## Crystals of space group I4/mmm: selection by Debye temperature

This search covers 11 crystals of space group I4/mmm. The target is a Debye temperature of 380.05 K, within 10.00 K, calculated with PET-OMAD-S in UPET 0.3.1 for one candidate at a time.

From earlier calculations, the candidates have the following values of volume per atom.

```json
[
  {"candidate": "KAgO", "volume per atom (Å³)": 21.602},
  {"candidate": "CaNi2Si2", "volume per atom (Å³)": 14.889},
  {"candidate": "Pb5SeS4", "volume per atom (Å³)": 26.288},
  {"candidate": "WSi2", "volume per atom (Å³)": 13.378},
  {"candidate": "CaRh2P2", "volume per atom (Å³)": 15.259},
  {"candidate": "Ca4CCl4", "volume per atom (Å³)": 21.064},
  {"candidate": "CuAgSn", "volume per atom (Å³)": 17.458},
  {"candidate": "Pd8Mo", "volume per atom (Å³)": 14.514},
  {"candidate": "CaNi2Ge2", "volume per atom (Å³)": 16.063},
  {"candidate": "CaNi2P2", "volume per atom (Å³)": 13.834},
  {"candidate": "TiW2", "volume per atom (Å³)": 15.668}
]
```

Previous calculations on crystals of space group I4/mmm show a tendency for the Debye temperature to be lower when the volume per atom is larger, and this informs the selection. First, Pb5SeS4 is calculated, giving 197.32 K. The result falls short of the target, so the search turns to a smaller volume per atom. With Ca4CCl4, whose volume per atom is 21.064 Å³, the value is 383.49 K. This crystal fulfils the requirement. No further candidates are examined.